Problem: 13 crystals of space group I-4m2 are candidates for a minimum optical phonon frequency of 102 cm⁻¹, within 3 cm⁻¹. We calculate them one by one with r2SCAN in the unnamed plane-wave code.

From earlier calculations, the candidates have the following values of volume per atom.

| candidate | volume per atom (Å³) |
|---|---|
| Al3As2P | 22.073 |
| ZnCd2Se2S | 25.559 |
| AlGa2In2P5 | 22.386 |
| AlGa2In2N5 | 12.717 |
| Zr2SiGeO8 | 11.371 |
| AlGa2In2As5 | 24.948 |
| Al5As2P3 | 21.452 |
| Al2In3Sb5 | 32.795 |
| SrVNiAs2 | 19.762 |
| In2CuAsTe2 | 29.727 |
| AlGa2In2Sb5 | 31.408 |
| GaIn2N3 | 14.084 |
| ZrGeO4 | 12.401 |

Earlier results for crystals of space group I-4m2 show that a larger volume per atom mostly goes with a lower minimum optical phonon frequency. This guides the choice. First, Al2In3Sb5. Its minimum optical phonon frequency comes out as 37 cm⁻¹. The result is below the target, so we move to a smaller volume per atom and take SrVNiAs2, at 19.762 Å³. Result: 92 cm⁻¹. Since the value is too low, GaIn2N3 follows, its volume per atom being smaller at 14.084 Å³. It yields 105 cm⁻¹. This is the crystal sought, found after three runs.